## A target maximum zone-centre phonon frequency without LO shift among crystals of four elements

Calculations with PET-OMat-S in UPET 0.3.1 are made, candidate by candidate, to find which of 10 crystals of four elements reaches a maximum zone-centre phonon frequency without LO shift of 753 cm⁻¹ within 20 cm⁻¹.

The table below lists the bulk modulus of each candidate, taken from earlier calculations.

```
candidate,structure,bulk modulus (GPa)
HfCrCN,P3m1,291.92
Si5SnPbC5,P3,141.45
AlWCN,P3m1,208.38
ZrTi2CrN4,P2/m,250.39
NbWSiC,Pmm2,221.75
Zr4Co4Sb3P,P-43m,127.05
SrHfRu2Ge2,Pmn2_1,68.53
TaVCN,P4/mmm,282.79
V2CuAuS4,P-6m2,89.23
Co6GeSnC2,P4/mmm,207.64
```

Among crystals of four elements, a higher bulk modulus has mostly gone with a higher maximum zone-centre phonon frequency without LO shift in earlier results. The choice of candidate is guided by this. The maximum zone-centre phonon frequency without LO shift of Zr4Co4Sb3P, taken first, comes out as 263 cm⁻¹. A higher bulk modulus is sought because the last value is too low. The candidate HfCrCN (291.92 GPa) is taken and gives 772 cm⁻¹. This crystal is therefore the one sought, and the search ends after two runs.